## Ge2SeS (Pmn2_1): determination of the biaxial strain in the (010) plane required for a specified volume per atom

At what biaxial strain in the (010) plane does Ge2SeS (Pmn2_1) have a volume per atom of 21.840 Å³, within 0.060 Å³? This is determined by calculation, using rev-vdW-DF2 in VASP. The settings that can be calculated are -1.2, 0, +1.2 and +2.4 %. Values in between cannot be run.

The initial run was made at 0 % and gave 22.295 Å³.

The result stands too high, and stretching a crystal usually gives it more volume. On that basis -1.2 % is chosen next and gives 21.861 Å³.

This meets the target of 21.840 Å³ within tolerance. The search is complete after two runs.